**Which of the crystals that contain lead has the wanted volume per atom?**

Question: which of these 12 crystals that contain lead reaches a volume per atom of 10.618 Å³, within 0.800 Å³? We answer it with PBE in VASP, one candidate per run. Below is the mean atomic mass of each candidate. These values are already known.

```
candidate	structure	mean atomic mass (u)
BaSrSnPbO6	P3m1	65
Cr2PbAs2H2O10	C2/m	37
Li2MgPbP2O8	P-3	31
CaPb2Cl6	I4/mmm	74
Au2PbSbP	Amm2	151
Sr2ZrPbO6	P4/mmm	57
SiPbB12	P4/mmm	26
Pb2TeS	R-3m	144
HfPbS3	Pnma	96
La2ZrPbO6	R-3	67
MgPb2Br6	P-3m1	102
SnPbTe2	P4/mmm	145
```

Among crystals that contain lead, the volume per atom is mostly larger where the mean atomic mass is higher. This is known from earlier results. We choose candidates with it in mind. For HfPbS3, the first candidate, the volume per atom is 24.842 Å³. The result is too high. Next comes a crystal with a lower mean atomic mass. We take SiPbB12 (26 u) and get 10.416 Å³. This value is close enough to 10.618 Å³. We have found our crystal.